This search aimed to find, among 8 crystals of space group P4_2/mcm, one whose lattice parameter a came within 0.0600 Å of 5.4526 Å. Each candidate was calculated in turn with r2SCAN using VASP. Each candidate's mean atomic mass was available in advance and is shown in the table below.

| candidate | mean atomic mass (u) |
|---|---|
| P2O3 | 22 |
| Sb2O3 | 58 |
| Sc2O3 | 28 |
| LaAl2BiO6 | 50 |
| K2TiAg2Te4 | 95 |
| As2O3 | 40 |
| Bi2O3 | 93 |
| Cs2TiAg2Te4 | 116 |

In selecting candidates, I relied on the trend found earlier for crystals of space group P4_2/mcm: those with a higher mean atomic mass mostly showed a larger lattice parameter a. For the first candidate, K2TiAg2Te4, the calculation gave a lattice parameter a of 6.3895 Å. As the result lay above the target, As2O3 was taken next for its lower mean atomic mass of 40 u, and it gave 4.9428 Å. A linear estimate from the last two results put the target near a mean atomic mass of 59 u. The closest remaining candidate was Sb2O3 (58 u), which gave 5.2251 Å. Since the result was too low, the next candidate was chosen with a higher mean atomic mass. This was Bi2O3 (93 u), which gave 5.4630 Å. This crystal therefore matched the target of 5.4526 Å, and the search was complete after four runs.